**The pressure at which Ba2ZrTiSe6 (Pmm2) attains a prescribed density**

This section seeks the pressure for which Ba2ZrTiSe6 (Pmm2) attains a density of 5.7 g/cm³, allowing a deviation of 0.1 g/cm³. The density is calculated with PET-OMat-S using UPET. Runs were possible at 0, 1.5, 3 and 6 GPa only, and the discussion below is confined to these settings.

As a starting point, the calculation at 0 GPa gives 5.2 g/cm³.

At 3 GPa, the calculation gives 5.5 g/cm³. This setting was selected because the preceding value was too low and because pressure raises the density.

A straight line through the last two results reaches the target at about 5.0 GPa. The nearest available setting is 6 GPa, which gives 5.7 g/cm³.

This lies within the tolerance, and the search therefore ends after three runs.